**Candidate search for a given band gap among crystals that contain magnesium**

Which of 12 crystals that contain magnesium has a band gap of 5.513 eV, within 0.100 eV? The band gap is calculated with mBJ in VASP for one candidate at a time. The crystal structures were relaxed beforehand with PBEsol.

Known mean atomic mass for all candidates:

| candidate | structure | mean atomic mass (u) |
|---|---|---|
| LuMgAlO4 | I4mm | 41.5 |
| Mg3ZnCd4Te8 | I-4m2 | 100.5 |
| MgSe | rock salt | 51.6 |
| Mg2Hg3Te5 | Imm2 | 128.8 |
| MgZn4Cd3O8 | R-3m | 46.9 |
| MgPbS2 | P3m1 | 73.9 |
| MgCdS2 | Cm | 50.2 |
| MgSeO4 | Cmcm | 27.9 |
| Mg4SiSnO8 | F-43m | 26.6 |
| KNaMgF4 | I4mm | 23.2 |
| Mg2ZrTiO6 | R3 | 28.4 |
| Mg6SbPN2 | P4/mmm | 32.7 |

For crystals that contain magnesium, earlier results indicate that band gaps mostly fall as mean atomic masses rise. Candidates are chosen accordingly.

First candidate: Mg2Hg3Te5. Its band gap is 1.124 eV. That is too low. Next comes a crystal with a lower mean atomic mass: MgPbS2, at 73.9 u. It gives 2.000 eV. Below target. Mg2ZrTiO6, whose mean atomic mass is lower at 28.4 u, gives 4.341 eV. The value is too low. KNaMgF4, with a lower mean atomic mass of 23.2 u, comes next and gives 10.718 eV. A candidate with a higher mean atomic mass should bring the value down. The next one is MgSeO4, whose mean atomic mass is 27.9 u, and it gives 5.460 eV. With a target of 5.513 eV, this crystal meets the criterion, and no further crystals are needed.